### On locating a prescribed mean nearest-neighbour distance among crystals of space group P-43m

One of 11 crystals of space group P-43m with a mean nearest-neighbour distance of 2.14 Å, within a tolerance of 0.03 Å, is sought. The candidates are calculated in turn with PBE, using VASP.

The mean atomic mass of each candidate is already known and is listed in the table below.

```
candidate     mean atomic mass (u)
Fe4P                          50.9
Si5Sn3                        62.1
MgZn3Te4                      91.4
Hf3SiO8                       57.6
Al4P3N                        26.9
Na3AgI4                       85.6
Si3Ge5                        55.9
MgCd3Se4                      84.7
Ga4SbN3                       55.3
Y2Mg3Bi4                     120.7
Ti4Co3Ni5Sn4                  71.0
```

In earlier results for crystals of space group P-43m, the mean nearest-neighbour distance mostly rises with the mean atomic mass, a higher mean atomic mass going with a larger mean nearest-neighbour distance. This trend guides the selection.

A value of 2.70 Å results for MgZn3Te4, the first candidate.

This result is too high, so a crystal with a lower mean atomic mass is taken next: Fe4P, with a mean atomic mass of 50.9 u. It gives 2.10 Å.

A straight line through the last two results places the target at a mean atomic mass of about 53.6 u. Of the candidates left, Ga4SbN3 comes nearest, with 55.3 u, and it gives 2.13 Å.

The result lies within the tolerance of the target, so this is the crystal that was looked for, and the search is concluded after three runs.